We determine the biaxial strain in the (001) plane at which the density of Zr4HfNbN6 (Cm) reaches 8.14 g/cm³ to within 0.03 g/cm³, using r2SCAN calculations performed with VASP 6.6.1. Calculations could be carried out only at -3, -1.5, 0, +1.5 and +3 %.

The search starts at 0 % and returns 8.49 g/cm³. The value obtained so far is too high. Since stretching a crystal usually lowers its density, the next run used +3 %, which gave 8.14 g/cm³. This falls within the tolerance, and the search is accordingly concluded.